The search covers 12 crystals that contain aluminium. The goal is an elastic constant C11 within 9 GPa of 100 GPa, computed with MACE-MPA-0 in MACE for one candidate after another.

Each candidate's volume per atom is already available from earlier calculations, as shown here.

| candidate | structure | volume per atom (Å³) |
|---|---|---|
| Al3Co | P4/mmm | 14.019 |
| Ti3AlCu4 | Im-3m | 14.248 |
| Al3Sb2As | P3m1 | 27.565 |
| TaNbAl2O8 | I-4m2 | 11.007 |
| Ti2NbAl3 | P-3m1 | 16.464 |
| NbAlMo | P3m1 | 16.295 |
| SrZrAl2O6 | P-3m1 | 12.412 |
| La2ScAlO6 | Fm-3m | 12.130 |
| Al4GaBiAs4 | R3m | 24.846 |
| YAl2BO6 | R32 | 9.730 |
| Al2CuRh3 | P4/mmm | 13.388 |
| TaAlCo6 | P-6m2 | 11.858 |

In earlier results on crystals that contain aluminium, the elastic constant C11 was mostly lower for those with a larger volume per atom. This trend guides the choice.

We begin with Al3Co. Its elastic constant C11 comes out as 173 GPa.

This is too high, so the next candidate has a larger volume per atom: Ti2NbAl3, at 16.464 Å³. It gives 198 GPa.

The rule of thumb fails for Ti2NbAl3, whose result is further from the target. Since the volume per atom does not tell the whole story, the search continues. Since the value exceeds the target, we pick Al4GaBiAs4, with a larger volume per atom of 24.846 Å³. Its result is 112 GPa.

Drawing a straight line through the last two points gives a volume per atom of about 26.016 Å³ for the target. Al3Sb2As, with 27.565 Å³, is the nearest remaining candidate and gives 96 GPa.

This crystal is the match, and the search concludes.